**Tuning the product of resistivity and mean free path of Sn (I4_1/amd): a search over biaxial strain in the (001) plane**

At which biaxial strain in the (001) plane does the product of resistivity and mean free path of Sn (I4_1/amd) come to 8.24 ×10⁻¹⁶ Ω m², within 0.01 ×10⁻¹⁶ Ω m²? Calculations with PBEsol, run in SIESTA, are used to find out. Results can only be obtained for -1, 0, +1 and +2 %.

The initial calculation, at 0 %, returns 8.30 ×10⁻¹⁶ Ω m².

This is too high, and a single run does not show which way to move, so a second run is made at +2 %. It gives 8.24 ×10⁻¹⁶ Ω m². The result is within the tolerance, and no further runs are needed.